**Finding the pressure that gives PbTiO3 (P4mm) a chosen volume per atom**

We want to know the pressure at which PbTiO3 (P4mm) has a volume per atom of 11.62 Å³, to within 0.05 Å³. The runs below were done with LDA in SIESTA. Calculations are available only at the following settings: 0, 5, 10 and 20 GPa.

The first run, at 10 GPa, gives 11.35 Å³. We know that pressure lowers the volume per atom. With the value too low, the next run uses 0 GPa and gives 12.00 Å³. The last two runs, joined by a straight line, point to about 5.8 GPa. The nearest available setting is 5 GPa. It gives 11.63 Å³. This meets the target within the tolerance. In total the search took three runs.

The table below lists every run described above, in the order in which it was made.

| pressure (GPa) | volume per atom (Å³) |
|---|---|
| 10 | 11.35 |
| 0 | 12.00 |
| 5 | 11.63 |